Among 10 crystals that contain cobalt, we seek one whose maximum zone-centre phonon frequency without LO shift is 279 cm⁻¹, within 20 cm⁻¹. Calculations with PET-OMat-S in UPET check the candidates one at a time. We already know the mean atomic mass of all candidates. Here it is.

```
candidate	mean atomic mass (u)
Al5CoRh4 (P4/m)	60.55
Sc3CoBC3 (Cm)	30.08
FeCoNiPt (Pm)	92.14
Na2CoSiO4 (C2/m)	24.62
Co2CuAg3Sn2 (P-4m2)	92.81
Co6Cu5Ru3 (P3m1)	69.61
CoNiPt (Imm2)	104.24
Fe2CoSi (F-43m)	49.68
Co3PdPt3 (R3)	124.07
CaCoNiSn2 (I-4m2)	79.02
```

Among crystals that contain cobalt, a higher mean atomic mass mostly goes with a lower maximum zone-centre phonon frequency without LO shift, according to earlier results. The search uses this to pick the next candidate.

We start with Al5CoRh4. The result is 378 cm⁻¹. Too high. Co6Cu5Ru3 has a higher mean atomic mass, namely 69.61 u, so it comes next. It gives 282 cm⁻¹. This crystal is the one that was sought, and the search stops.